### A crystal with a chosen effective hole mass among crystals that contain nitrogen

Which of 12 crystals that contain nitrogen has an effective hole mass of 0.351 mₑ, within 0.030 mₑ? We calculate the effective hole mass for one candidate at a time, using PBEsol in VASP 6.6.1.

The table below lists the band gap of each candidate. These values come from earlier calculations.

<table>
<tr><th>candidate</th><th>structure</th><th>band gap (eV)</th></tr>
<tr><td>Al4GaP4N</td><td>Imm2</td><td>0.44</td></tr>
<tr><td>ScAlIn2N4</td><td>C2/m</td><td>1.52</td></tr>
<tr><td>Al2Ga3InAsN5</td><td>P3</td><td>1.32</td></tr>
<tr><td>Zr3Ge3N8</td><td>P-6</td><td>1.48</td></tr>
<tr><td>InBN2</td><td>R-3m</td><td>0.44</td></tr>
<tr><td>ScAl2In3N6</td><td>C2</td><td>1.68</td></tr>
<tr><td>YGa2In3N6</td><td>P3m1</td><td>0.55</td></tr>
<tr><td>ScAlN2</td><td>P2/m</td><td>0.58</td></tr>
<tr><td>Y2InN3</td><td>Pmmm</td><td>0.50</td></tr>
<tr><td>Si3GeSn2N8</td><td>R3m</td><td>1.45</td></tr>
<tr><td>Y2Sc5InN8</td><td>C222</td><td>0.39</td></tr>
<tr><td>Al4GaB7N12</td><td>P3m1</td><td>2.73</td></tr>
</table>

Earlier results for crystals that contain nitrogen show a trend. Those with a larger band gap mostly have a larger effective hole mass. I used this to choose the next candidate.

1. For InBN2, the first candidate, we get 0.468 mₑ.
2. This is too high. So we pick a crystal with a smaller band gap: Y2Sc5InN8, with 0.39 eV. It gives 0.362 mₑ.

The value is close enough to 0.351 mₑ. This crystal is the answer.